A density of 3.893 g/cm³, within 0.080 g/cm³, is the target for a search among 9 crystals that contain carbon. The calculations use GFN1-xTB in tblite, one candidate after another. The mean atomic mass of each candidate is already known:

```
candidate	mean atomic mass (u)
TiSi4C5 (P3m1)	22
Si2Ge5C3 (R3m)	46
Si8GeSnC10 (P1)	27
Si2C (P-3m1)	23
ZrSi3C4 (P3m1)	28
Si4SnC3 (Cm)	33
Si4Ge2PbC3 (R3m)	50
Si5Ge2SnC4 (P3m1)	38
Ge3C2 (R3m)	48
```

Earlier results for crystals that contain carbon show that those with a higher mean atomic mass mostly have a higher density. This guides the choice among the candidates.

For the first candidate, TiSi4C5, the density comes out as 3.239 g/cm³. To raise the result, a crystal with a higher mean atomic mass is taken: ZrSi3C4 (28 u). Its result is 3.672 g/cm³. The last two results, joined by a straight line, call for a mean atomic mass near 31 u. Among those left, Si4SnC3 (33 u) is closest. It gives 3.876 g/cm³. This is the crystal that was looked for, and the search stops here.